This section seeks the pressure for which ZnCdSe2 (P-4m2) attains a band gap of 0.693 eV, allowing a deviation of 0.010 eV. The band gap is calculated with PBEsol using CP2K. Runs were possible at 0, 2, 4 and 6 GPa only, and the discussion below is confined to these settings.

Beginning at 0 GPa, the first run returns 0.609 eV.

With the initial run placed at the end of the range and its result lying below the target, every remaining candidate setting lies on a single side. Of these, 2 GPa is taken next, and it gives 0.694 eV.

This lies within the tolerance, and the search therefore ends after two runs.

Interpolation between the calculated points indicates that exactly 0.693 eV would correspond to a setting of about 1.98 GPa.